Here we search among 13 crystals of space group Cmmm that contain oxygen for a crystal with a Young's modulus of 33.11 GPa, give or take 7.00 GPa. Each candidate is calculated separately with SevenNet-l3i5 in SevenNet.

For each candidate we also know the mean nearest-neighbour distance from previous calculations. These values are collected in the following table.

| candidate | mean nearest-neighbour distance (Å) |
|---|---|
| TaIrO4 | 2.0125 |
| HfSiO4 | 1.8606 |
| Hf2SiGeO8 | 1.8837 |
| KLiTa2O6 | 2.1409 |
| BaSrHf2O6 | 2.2365 |
| LaTaO4 | 2.0674 |
| ZrSiO4 | 1.8687 |
| ScTaO4 | 2.0144 |
| HfTi2TaO8 | 2.0087 |
| HfTeO4 | 2.1175 |
| BiVO4 | 2.0000 |
| Na7InO4 | 2.3077 |
| YTaO4 | 2.0403 |

Earlier results for crystals of space group Cmmm that contain oxygen show that those with a larger mean nearest-neighbour distance mostly have a lower Young's modulus, and we can use this to guide our choice.

We begin with ZrSiO4, whose Young's modulus comes out as 310.14 GPa. To bring the value down toward the target, we pick a crystal with a larger mean nearest-neighbour distance, namely Na7InO4 with 2.3077 Å. It yields 31.63 GPa. This crystal therefore meets the target of 33.11 GPa within the tolerance, and the search stops after two runs.